Among 11 crystals that contain bromine, one is sought whose Debye temperature equals 98.06 K, to within 5.00 K. Candidates are calculated one after another with PBE, using VASP 6.6.1. The volumes per atom of the candidates are known from previous calculations and are given below.

| candidate | structure | volume per atom (Å³) |
|---|---|---|
| LiBr | rock salt | 20.89 |
| RbHgBr3 | cubic perovskite | 36.03 |
| Rb3BrCl2 | P-3m1 | 33.76 |
| CsRbK2I2Br2 | I-4m2 | 47.87 |
| CsTlBr2 | P-3m1 | 44.30 |
| Cs3IBr2 | P-6m2 | 53.62 |
| AlCuAsBr | I2_12_12_1 | 25.81 |
| Na3LiBr4 | Pm-3m | 26.04 |
| NaBr | rock salt | 27.49 |
| RbSnBr3 | cubic perovskite | 40.36 |
| RbPbBr3 | cubic perovskite | 42.75 |

For crystals that contain bromine, the Debye temperature has been found in most cases to decrease as the volume per atom increases, which informs the selection of the next candidate.

Starting with RbPbBr3, the calculated Debye temperature amounts to 127.86 K. Because this value is above the target, the next calculation concerns CsRbK2I2Br2, whose volume per atom is larger, at 47.87 Å³. It returns 119.23 K. The value lies above the target. The next candidate is therefore Cs3IBr2, with a larger volume per atom of 53.62 Å³, and its calculation yields 95.23 K. This crystal thus satisfies the condition of the search, which ends here.